Selecting one of the crystals of space group Pmm2 by its phonon-limited resistivity at 300 K

Out of 10 crystals of space group Pmm2, I want one whose phonon-limited resistivity at 300 K comes to 13.4 μΩ cm within 1.0 μΩ cm. The calculations use r2SCAN in the unnamed code, and I do them for one candidate at a time. Earlier calculations give the Fermi velocity for each candidate, as follows.

| candidate | mean Fermi velocity (×10⁵ m/s) |
|---|---|
| TiNbN2 | 2.868 |
| Ni2SiGe | 6.120 |
| Au3Pd | 9.439 |
| CuPtMo2 | 4.091 |
| HfNbN2 | 3.347 |
| NiIrSi2 | 5.636 |
| NiPdSi2 | 6.522 |
| TaNbCN | 3.834 |
| InAu3 | 12.340 |
| AgAu3 | 11.875 |

Earlier results for crystals of space group Pmm2 show that those with a higher Fermi velocity mostly have a lower phonon-limited resistivity at 300 K. This relation guides the choice among the candidates.

1. For HfNbN2, the first candidate, I get 37.9 μΩ cm.
2. Since the result is above the target, I picked a crystal with a higher Fermi velocity: Au3Pd, at 9.439 ×10⁵ m/s. It gives 3.4 μΩ cm.
3. The value lies below the target, which points to a lower Fermi velocity. The next candidate is NiPdSi2, with 6.522 ×10⁵ m/s, and it yields 13.7 μΩ cm.

The result meets the target value 13.4 μΩ cm, so this is the crystal I was looking for.